The task was to find, among 8 crystals that contain indium, one whose volume per atom was 11.0 Å³ within 0.4 Å³. Candidates were calculated one at a time with PET-OMAD-S in UPET.

The known mean atomic mass of all candidates is given below.

```
candidate      structure  mean atomic mass (u)
ScInN2              C2/m                 46.95
Al3InAs4            P2/m                 61.93
Al2Ga3InP6         P-4m2                 46.98
Al5InAsP5             R3                 39.96
Al2Ga3In5Sb10         Pm                102.74
ZnIn4HgS8          F-43m                 70.12
Sc8AlInN10          R-3m                 32.08
InAsO4            I4_1/a                 42.29
```

We relied on a trend seen earlier for crystals that contain indium, where those with a higher mean atomic mass mostly also had a larger volume per atom. We started with ZnIn4HgS8, which gave 22.1 Å³. The value exceeded the target, so we moved to a lower mean atomic mass and took Sc8AlInN10 (32.08 u), which gave 11.0 Å³. With this result the crystal was identified, and the search was complete.